The question here is at which number of layers the ionisation energy of GaSe (P6_3mc) reaches 5.44 eV, within 0.03 eV. We answer it with LDA calculations in GPAW 26.7.0. Before these calculations, all structures were relaxed with r2SCAN+D3(BJ). The available settings are limited to 1, 2, 3 and 4 layers.

Our first try is at 3 layers, which gives 5.53 eV. Too high so far. To see which way the value moves, we make a second run at 4 layers, which gives 5.46 eV. This lies within the tolerance around the target of 5.44 eV, and the search stops after two runs.